The question addressed here is at which pressure the density of SrHfTi2O6 (P4/mmm) reaches 6.596 g/cm³, within 0.010 g/cm³, and calculations with MACE at the MACE-MPA-0 level are used to answer it. Because runs can be performed only at 0, 2, 4 and 6 GPa, the discussion that follows is confined to these settings.

At 6 GPa, the initial calculation yields 6.654 g/cm³. The result so far was too high, and since pressure raises the density, the next run used 2 GPa, which gave 6.521 g/cm³.

A straight line through the last two runs reaches the target at about 4.3 GPa, and the nearest available setting, 4 GPa, gives 6.589 g/cm³. This lies within the tolerance, and the search ended there.